At what biaxial strain in its plane does the maximum zone-centre phonon frequency without LO shift of SnSe (single layer) reach 205.4 cm⁻¹, to within 0.6 cm⁻¹? This question is addressed here by calculations with LDA in CP2K. The set of settings at which calculations were possible is limited to 0, +1.2, +2.4 and +4.8 %.

A first run is made at +4.8 %, giving 210.8 cm⁻¹. A value that is too high at an extreme setting leaves only one direction open. Accordingly, +1.2 % was examined next, and it gave 202.8 cm⁻¹. The last two results, joined by a straight line, indicate a setting of about +2.4 %. The next run uses the closest available value, +2.4 %, and gives 205.8 cm⁻¹. With this result inside the tolerance, the search is complete after three runs.